Matching the mean nearest-neighbour distance of CrFeCoSi (F-43m) to a goal through the pressure

Using MACE-MPA-0 in MACE, we look for the pressure that brings the mean nearest-neighbour distance of CrFeCoSi (F-43m) to 2.4045 Å, with a tolerance of 0.0030 Å. The available settings are limited to 0, 5, 10 and 20 GPa.

The first calculation is done at 0 GPa. It comes out at 2.4258 Å.

Our current value is too high, and pressure usually brings the atoms closer together. The search therefore moves to 10 GPa, which gives 2.3891 Å.

From a straight line through the previous two runs, the estimate is about 5.8 GPa. The next run is at 5 GPa, as near to it as we can get, giving 2.4057 Å.

This lies within the tolerance around the target of 2.4045 Å, and the search stops after three runs.